Selecting among crystals that contain antimony by density

Using r2SCAN+rVV10 in VASP, we calculate the density of 14 crystals that contain antimony one by one until a value of 4.17 g/cm³, within 0.10 g/cm³, is found. The candidates and their known mean atomic mass are as follows.

| candidate | mean atomic mass (u) |
|---|---|
| ScPdSb (half-Heusler) | 91.0 |
| AlGaSbP (P3m1) | 62.4 |
| Al2GaSbAs2 (P3m1) | 65.9 |
| SbAs (P4/mmm) | 98.3 |
| ScGe2SbS5 (P3m1) | 52.5 |
| InGe2SbSe5 (P3m1) | 86.3 |
| GaSbTe2Se (R3m) | 105.1 |
| AlGaSbN (R3m) | 58.1 |
| ScGe2SbTe5 (P3m1) | 105.6 |
| ScGe2SbSe5 (P3m1) | 78.5 |
| K2Al2Sb2O7 (P-3m1) | 37.5 |
| GeSb2S4 (I-4m2) | 63.5 |
| Al4Ga2Sb3N3 (P3m1) | 54.6 |
| AlAgSb2Te5 (P3m1) | 112.9 |

The choice of candidates follows a trend from earlier results for crystals that contain antimony: a higher mean atomic mass mostly comes with a higher density. For AlAgSb2Te5, the first candidate, the density comes out as 6.50 g/cm³. The value is too high. We therefore turn to AlGaSbP, whose mean atomic mass is lower at 62.4 u, and obtain 4.22 g/cm³. The search is thus complete after two runs, with this crystal as the result.